# Finding a target Young's modulus among crystals that contain caesium

We look for a crystal with a Young's modulus of 32.9 GPa within 2.0 GPa among 14 crystals that contain caesium. Each candidate gets its own PET-OMat-S calculation in UPET 0.3.1.

Earlier calculations give the volume per atom of each candidate, as the following table lists.

| candidate | structure | volume per atom (Å³) |
|---|---|---|
| CsCaF3 | cubic perovskite | 19.2 |
| Cs4Sb3P3 | Cm | 45.3 |
| Cs2MnFeS4 | Imm2 | 29.6 |
| CsCaCl3 | cubic perovskite | 32.7 |
| Cs2Pb2I3Br3 | Pmmm | 47.9 |
| Cs2Cu2IBr5 | Fmm2 | 34.6 |
| Cs2TlNiF6 | Fm-3m | 18.3 |
| Cs2KLiCl4 | P4mm | 36.5 |
| Cs2Ag2IBr5 | Fmm2 | 36.6 |
| CsBaI3 | cubic perovskite | 62.6 |
| CsBe4P3 | P4/mmm | 17.2 |
| CsSnIBrCl | Pmmm | 42.1 |
| CsLiCoF4 | P4/mmm | 17.2 |
| Cs2SnPbCl6 | P4/mmm | 36.8 |

Among crystals that contain caesium, a larger volume per atom mostly goes with a lower Young's modulus, according to earlier results. This guides our choice of candidates.

1. A first calculation for Cs2Pb2I3Br3 yields 18.6 GPa.
2. The result falls short of the target. Next comes Cs2SnPbCl6, whose volume per atom is smaller at 36.8 Å³, and it yields 24.5 GPa.
3. A linear estimate from the last two results suggests a volume per atom of roughly 21.0 Å³. The closest remaining candidate is CsCaF3 (19.2 Å³), which yields 68.1 GPa.
4. A straight line through the last two results places the target at a volume per atom of about 33.4 Å³. Among the remaining candidates, CsCaCl3 comes nearest, with 32.7 Å³, and gives 33.8 GPa.

This meets the target 32.9 GPa, so this crystal is the one we look for. The search ends after four runs.